The task is to find the biaxial strain in the (110) plane that brings the mean nearest-neighbour distance of GaN (zinc blende) to 1.9323 Å within 0.0020 Å. I use r2SCAN+D3(BJ) in VASP for each run. Only the following settings can be computed: -3, -2, -1 and 0 %.

My first calculation is at -2 %, and the result is 1.9214 Å. So far the value is too low. From physics, stretching a crystal usually moves its atoms apart. I therefore continue with 0 %, and the result is 1.9457 Å. I draw a straight line through the last two results. It meets the target near -1.1 %, so I run at -1 %, the closest setting, and get 1.9332 Å. Answer: -1 %. The value there, 1.9332 Å, meets the target after three runs.